### Screening tantalum-doped crystals by substitution energy

The question now is which of 10 tantalum-doped crystals has a substitution energy of 0.631 eV, to within 0.080 eV. I calculate the substitution energy with PET-MAD-S 1.6 in UPET, one candidate at a time. Here is the distance to the site's neighbours of each candidate, as found in earlier calculations.

| candidate | crystal structure | defect | mean distance to neighbours (Å) |
|---|---|---|---|
| HfTiSi4 | P2/c | Ta-doped, cell of 24 atoms | 2.72 |
| W3MoO12 | P4 | Ta-doped, cell of 32 atoms | 1.93 |
| ScCo3B2 | P6/mmm | Ta-doped, cell of 36 atoms | 2.81 |
| Ti3VSi4 | Pmmm | Ta-doped, cell of 32 atoms | 2.76 |
| HfTiCN | R3m | Ta-doped, cell of 28 atoms | 2.22 |
| YIr2Si2 | P4/nmm | Ta-doped, cell of 30 atoms | 3.11 |
| HfNbC2 | P4/mmm | Ta-doped, cell of 32 atoms | 2.23 |
| WMoO6 | Cmcm | Ta-doped, cell of 32 atoms | 1.93 |
| Re3MoO12 | Pmmm | Ta-doped, cell of 32 atoms | 1.95 |
| TiAl2 | Cmmm | Ta-doped, cell of 36 atoms | 2.83 |

I rely on a pattern seen earlier for tantalum-doped crystals: those with a larger distance to the site's neighbours mostly show a higher substitution energy. My first choice is Ta-doped WMoO6, with a result of -0.835 eV. Too low, then. I move to Ta-doped HfNbC2, whose distance to the site's neighbours is larger at 2.23 Å, and get 0.637 eV. That is within the tolerance, so this is the crystal I was looking for.